At which biaxial strain in the (001) plane does the mean nearest-neighbour distance of Mo2TeSe2S (P2_1/m) reach 2.5070 Å, within 0.0010 Å? This is answered with PBE+D3(BJ) calculations in VASP. The available settings are limited to -1.2, 0, +1.2 and +2.4 %.

Run 1 at +1.2 % yields 2.4990 Å.

The value is too low. Since stretching a crystal usually moves its atoms apart, the next setting is +2.4 %, which gives 2.5065 Å. The result lies within tolerance. Total: two runs.